Setting the share of Se replaced by S to match a wanted lattice parameter a for SbSeI (Pnma)

This search looks for the share of Se replaced by S that brings the lattice parameter a of SbSeI (Pnma) to 8.5137 Å within 0.0100 Å, using VASP with PBE+D3(BJ). You can choose from 0, 25, 50, 75 and 100 %. Other settings cannot be run.

Running at 75 % first, we obtain 8.4842 Å. Too low so far. A second run at 50 % will show which direction to take, and it gives 8.5420 Å. This search finishes without a setting inside the tolerance. The target of 8.5137 Å sits between the results of the neighbouring settings 50 % and 75 %. The better of the two is 50 %, giving 8.5420 Å, and a straight line between them meets the target at roughly 62 %.